Finding the share of Te replaced by S that gives Ga2TeSe (single layer) the in-plane Young's modulus we want

Our goal here is an in-plane Young's modulus of 68.30 N/m for Ga2TeSe (single layer), within 0.70 N/m. We vary the share of Te replaced by S and calculate each setting with PBEsol in the unnamed plane-wave code. The settings we can actually compute are 0, 33.3, 66.7 and 100 %, and that is the full list.

Our first try is at 100 %, and it comes out at 77.08 N/m.

Starting at an end of the range, we get a value that is too high. That leaves one direction to search in. 33.3 % comes next and gives 68.19 N/m. Close enough: the result sits within the tolerance, so the search ends here.